## Search among crystals of space group P-3m1 for a specified maximum zone-centre phonon frequency without LO shift

The aim of this search is to identify, among 13 crystals of space group P-3m1, one whose maximum zone-centre phonon frequency without LO shift equals 455 cm⁻¹ to within 20 cm⁻¹. Each candidate was calculated individually with UPET 0.3.1 at the PET-OMat-S level. The following table lists, for each candidate, the mean nearest-neighbour distance established in earlier calculations.

| candidate | mean nearest-neighbour distance (Å) |
|---|---|
| MgSb2C2 | 2.282 |
| Ba3Mn4PbO12 | 2.124 |
| Cr5NiTe6 | 2.803 |
| In4Cu7Au | 2.641 |
| NiIr | 2.538 |
| NaLiHg2Te2 | 3.135 |
| In3Ni2 | 2.642 |
| CrAuSe2 | 2.666 |
| LiAg2 | 2.766 |
| ZrAlN2 | 2.157 |
| WMo2 | 2.742 |
| Lu2SeO2 | 2.366 |
| Al3NiCu2 | 2.519 |

Earlier results for crystals of space group P-3m1 show that those with a larger mean nearest-neighbour distance mostly have a lower maximum zone-centre phonon frequency without LO shift, and this trend was used to guide the choice of candidates.

Starting with MgSb2C2, the calculated maximum zone-centre phonon frequency without LO shift is 610 cm⁻¹. Since the result is too high, a candidate with a larger mean nearest-neighbour distance was selected, namely Al3NiCu2 (2.519 Å), which gives 322 cm⁻¹. From the last two results, a linear estimate gives a mean nearest-neighbour distance of approximately 2.410 Å. Among the candidates not yet calculated, Lu2SeO2 (2.366 Å) is nearest, and its value is 468 cm⁻¹. This is the crystal sought, identified after three runs.